Target: a transverse strain of -0.248 % ± 0.050 % for TaVWN3 (Amm2). Parameter varied: strain along [001] under uniaxial stress. Method: r2SCAN, VASP. The available settings are limited to -2.4, -1.2, +1.2 and +2.4 %, and each run uses one of these.

First setting: +2.4 %. Result: -0.461 %. The current result is too low. It is known that a crystal that is stretched in one direction usually shrinks across it, so the search moves to -1.2 %, where the value is 0.258 %. A straight line through the last two runs reaches the target at about +1.3 %. The nearest available setting is +1.2 %, which gives -0.238 %. That lies within the tolerance, and no further runs are needed.